We run MACE 0.3.16 with MACE-MPA-0 on TiSi2SnC2 (P3m1) and change the pressure until the density lands on 5.017 g/cm³, within 0.010 g/cm³. The runs are limited to 0, 2, 4 and 8 GPa, and nothing in between.

At 0 GPa, our first calculation gives 4.865 g/cm³. Right now we are too low. Here the physics helps: pressure raises the density. That points us to 4 GPa, which gives 5.018 g/cm³. We are within the tolerance now, so we can stop. In total it takes two runs.